## Search among films with (10-10) faces for a specified ionisation energy

To find which of 14 films with (10-10) faces reaches an ionisation energy of 4.471 eV (within 0.100 eV), candidates were run one by one with PBEsol in VASP 6.6.1. Earlier calculations give the band gap for every candidate, as listed below.

| candidate | crystal structure | film | band gap (eV) |
|---|---|---|---|
| AlGa3In2As6(10-10) | P31m | 12.3 Å | 1.0 |
| CsCdBr3(10-10) | P6_3/mmc | 19.8 Å | 2.9 |
| ZrHfC2(10-10) | R-3m | 3.8 Å | 0.4 |
| In6PN5(10-10) | P31m | 10.9 Å | 0.4 |
| Cs2ScCoBr6(10-10) | P-3m1 | 13.1 Å | 0.9 |
| BeO(10-10) | wurtzite | 4.7 Å | 5.5 |
| SiGe(10-10) | wurtzite | 16.9 Å, H-capped | 0.6 |
| ZnTe(10-10) | wurtzite | 3.7 Å | 2.2 |
| Zn6As3BrCl2(10-10) | P31m | 18.5 Å | 0.2 |
| SnC(10-10) | wurtzite | 9.2 Å, H-capped | 1.9 |
| LiBr(10-10) | wurtzite | 3.6 Å | 5.3 |
| CdO(10-10) | wurtzite | 6.3 Å | 0.6 |
| Sc2InN3(10-10) | P-3m1 | 8.4 Å | 0.3 |
| ScAuO2(10-10) | P6_3/mmc | 8.4 Å | 1.9 |

Guided by earlier results for films with (10-10) faces, where a larger band gap mostly came with a higher ionisation energy, the search picks candidates accordingly. Run 1: ZnTe(10-10), with 5.380 eV. The value is above target. A smaller band gap should help, so Cs2ScCoBr6(10-10) (band gap 0.9 eV) was run next and gives 3.302 eV. Since the result falls short, SnC(10-10) is chosen for its larger band gap of 1.9 eV. Result: 4.493 eV. This is the crystal the search was looking for, so it ends here.